## A target minimum optical phonon frequency among crystals that contain nickel

We look for a minimum optical phonon frequency of 51 cm⁻¹, to within 2 cm⁻¹, among 10 crystals that contain nickel, calculating the candidates one by one with PET-OMat-S in UPET 0.3.1. The table below gives the bulk modulus for each candidate, as obtained in earlier calculations.

<table>
<tr><th>candidate</th><th>bulk modulus (GPa)</th></tr>
<tr><td>CoNiCu (C2/m)</td><td>175.0</td></tr>
<tr><td>Ni2CuPt (P-6m2)</td><td>193.4</td></tr>
<tr><td>Ni7RuSi4 (C2/m)</td><td>206.2</td></tr>
<tr><td>Ni4HCl (P2/m)</td><td>92.4</td></tr>
<tr><td>Ni2AuSn (Cmcm)</td><td>143.8</td></tr>
<tr><td>HfNiRu2Si4 (Pm)</td><td>160.0</td></tr>
<tr><td>FeNi3B2 (Fmm2)</td><td>245.7</td></tr>
<tr><td>Co3NiCu3Ag (P-6m2)</td><td>152.6</td></tr>
<tr><td>Zr6ZnNi (Pm-3)</td><td>94.2</td></tr>
<tr><td>Ni3RuSi2 (P-3m1)</td><td>221.5</td></tr>
</table>

For crystals that contain nickel, earlier results suggest that the minimum optical phonon frequency is mostly higher where the bulk modulus is higher. We let this guide the search.

Our first choice is Ni7RuSi4. Its minimum optical phonon frequency is 86 cm⁻¹. The result is above the target, so we pick a crystal with a lower bulk modulus. Ni2AuSn, at 143.8 GPa, gives 54 cm⁻¹. To bring the result down, we choose Zr6ZnNi, whose bulk modulus is lower at 94.2 GPa. The calculation gives 75 cm⁻¹. Zr6ZnNi takes us further from the target, which the rule of thumb does not predict. The bulk modulus alone does not decide the outcome, so the search goes on. To bring the result down, we choose Ni4HCl, whose bulk modulus is lower at 92.4 GPa. The calculation gives 52 cm⁻¹. With this result inside the tolerance, the search has found its crystal after four runs.